**Biaxial strain in the (010) plane as a control parameter for the density of InAg5Sn2 (Pmm2)**

The target is a density of 8.80 g/cm³ for InAg5Sn2 (Pmm2), within 0.01 g/cm³. The corresponding biaxial strain in the (010) plane is located by a sequence of PBE calculations in VASP 6.6.1. Calculations can be carried out only at 0, +0.8, +1.6 and +2.4 %.

Starting at 0 %, the calculation returns 8.95 g/cm³. The current value is too high. It is known that stretching a crystal usually lowers its density. The search therefore moves to +0.8 %, which yields 8.91 g/cm³. A linear estimate from the last two runs gives about +3.00 %. Since +2.4 % is the nearest available setting, it is used next, yielding 8.80 g/cm³. Since this is within the tolerance, the search terminates here, having required three runs.